Worked exercise: using PBE in VASP, determine the biaxial strain in the (110) plane for which the volume per atom of NaTl (Fd-3m) equals 29.0 Å³ to within 0.1 Å³. The calculations can be carried out only at the following settings: 0, +1, +2 and +3 %.

A first calculation at 0 % yields 28.3 Å³. As the current value is too low and stretching a crystal usually gives it more volume, the search moves to +1 %. This gives 28.7 Å³.

Drawing a straight line through the two most recent results, we expect the target near +1.8 %. We therefore run at +2 %, the closest setting to hand, and obtain 29.1 Å³. That result is close enough to the target of 29.0 Å³, and the search ends after three runs.